# K2MnS2 (Ibam): reaching a target transverse strain by varying the strain along [100] under uniaxial stress

At which strain along [100] under uniaxial stress does the transverse strain of K2MnS2 (Ibam) reach 0.240 %, within 0.050 %? We answer this with calculations using MACE-MPA-0+D3(BJ) in MACE. The runs are limited to -1.5, -0.75, +0.75 and +1.5 %.

A first run at -1.5 % gives 0.544 %. Our value is too high. It is known that a crystal that is stretched in one direction usually shrinks across it. This points to +0.75 % as the next setting. With +0.75 %, the value is -0.283 %. By a straight line through the last two points, the target lies at about -0.67 %. We run at -0.75 %, the nearest setting. This gives 0.266 %. This result matches 0.240 % within the tolerance. So the search is complete.